### Finding the biaxial strain in the (001) plane at which Ga2AsP (P-4m2) reaches a set minimum direct gap

This search finds the biaxial strain in the (001) plane that gives Ga2AsP (P-4m2) a minimum direct gap of 0.88 eV, within 0.01 eV. Each run is a PBE calculation in Quantum ESPRESSO. Only the settings -1.6, -0.8, 0, +0.8 and +1.6 % can be computed.

The first run, at +1.6 %, gives 0.59 eV.

Since the first run sat at the edge of the available settings and fell short of the target, the search can move in one direction only. 0 % comes next and yields 0.80 eV.

The linear estimate from the last two runs is about −0.61 %. The closest setting available is −0.8 %, which gives 0.84 eV.

A straight line through the two latest results meets the target near −1.60 %, so the next run uses −1.6 % and gives 0.88 eV.

The result lies close enough to 0.88 eV, within the tolerance, and the search is complete.